# Setting the lattice parameter a of Si5GeC4 (Cm) by varying the share of C replaced by N

Using PBEsol in VASP, we search for the share of C replaced by N at which the lattice parameter a of Si5GeC4 (Cm) equals 10.714 Å, give or take 0.005 Å. Since calculations could be done at 0, 8.33, 12.5 and 25 % only, the question must be answered among these values.

At 25 %, the starting point, the result is 10.704 Å. The first run used a setting at the end of the available range, and its result was too low. Only settings on one side therefore remain, and the next to try is 8.33 %, which gives 10.770 Å.

The target is bracketed by 8.33 % and 25 %, so we run at 12.5 % next and find 10.727 Å. Neither 12.5 % nor 25 % gives a result within the tolerance, although 10.714 Å lies between their results and the two are adjacent settings. The best we can report is 25 %, with 10.704 Å. A linear estimate places the target near 19.6 %.